## Films with (11-20) faces screened by electron affinity

Our candidates are 10 films with (11-20) faces. The goal is an electron affinity of 4.283 eV, within 0.070 eV. Each calculation uses r2SCAN in GPAW 26.7.0 and covers one crystal.

First, the band gap of every candidate. Earlier calculations give these values:

\begin{tabular}{lrrr}
\hline
candidate & crystal structure & film & band gap (eV) \\
\hline
NaBeAs(11-20) & P6\_3/mmc & 5.7 Å & 1.63 \\
Ge2SnTe2Se(11-20) & P3m1 & 6.3 Å & 0.82 \\
PbSbAsO6(11-20) & P312 & 5.2 Å & 3.59 \\
B3AsP2(11-20) & P3m1 & 6.5 Å & 0.83 \\
CuRhO2(11-20) & R-3m & 6.1 Å & 0.26 \\
Zn2HgTe3(11-20) & P3m1 & 6.6 Å & 1.72 \\
Ga2AsP(11-20) & R3m & 6.0 Å & 0.62 \\
MgZnO2(11-20) & P-6m2 & 5.2 Å & 1.80 \\
KAsF6(11-20) & R-3 & 7.4 Å & 6.56 \\
SiGe(11-20) & wurtzite & 3.9 Å, H-capped & 3.32 \\
\hline
\end{tabular}

Earlier results for films with (11-20) faces link the two properties the opposite way: a larger band gap mostly comes with a smaller electron affinity. This holds for films with (11-20) faces, and we use it to guide the choice. We start with PbSbAsO6(11-20). The result is 3.330 eV. That is too low. So next we pick a crystal with a smaller band gap: NaBeAs(11-20), at 1.63 eV. It gives 3.036 eV. This is further from the target than before, even though NaBeAs(11-20) was chosen by the rule of thumb. Clearly the band gap is not the only thing that matters. We keep going. We are below the target. So we look for a smaller band gap. CuRhO2(11-20), at 0.26 eV, gives 4.348 eV. It meets the target within the tolerance. We have found our crystal.